**Search over biaxial strain in the (10-10) plane for a target mean nearest-neighbour distance of Al2CuAg (P-6m2)**

This search looked for the biaxial strain in the (10-10) plane that brought the mean nearest-neighbour distance of Al2CuAg (P-6m2) to 2.631 Å, within 0.001 Å, using PBEsol calculations in VASP 6.6.1. Only 0, +1, +2 and +3 % were available as settings for the runs.

A first run was made at +1 %, giving 2.622 Å.

At this point the result was too low. It is known that stretching a crystal usually moves its atoms apart, so the search moved to +3 %. This gave 2.642 Å.

From the last two runs, a linear estimate placed the target near +1.9 %. The closest setting that could be used was +2 %, where the value was 2.632 Å.

This met the target within the tolerance. In all, three runs were made.